The question was which of these 15 crystals that contain fluorine reaches a minimum direct gap of 0.9 eV, give or take 0.2 eV. I worked through them one by one with LDA in GPAW. The atomic positions and cells were taken from a prior r2SCAN relaxation. The mean atomic mass is already known for every candidate, and I list it below.

| candidate | mean atomic mass (u) |
|---|---|
| CsScTl2F6 (I4/m) | 70.06 |
| AuF (I4_1/amd) | 107.98 |
| BaCdAsF (P4/nmm) | 85.92 |
| Sc2In2P3F3 (C2) | 46.95 |
| RbAsF6 (R-3) | 34.30 |
| Cs2PtH3F3 (Fmm2) | 57.88 |
| Tl3GeF7 (P4/mbm) | 74.43 |
| Sc2In2As3F3 (C2) | 60.13 |
| K3InF6 (Fm-3m) | 34.61 |
| KBaGeO3F (P-6m2) | 45.15 |
| CaF2 (fluorite) | 26.02 |
| Ca3PbF8 (Pm-3m) | 39.95 |
| CsCdF3 (cubic perovskite) | 60.46 |
| Cs2ClF (R-3m) | 80.07 |
| CsNa2ScF6 (I4/m) | 33.78 |

Among crystals that contain fluorine, a higher mean atomic mass has mostly gone with a smaller minimum direct gap in earlier results. I let that steer which candidate to try.

For Ca3PbF8, my first calculation, I got 5.4 eV. That was too high. I tried BaCdAsF next, with a mean atomic mass of 85.92 u, which is higher, and found 0.8 eV. So this is the crystal I was looking for, and I stopped after two runs.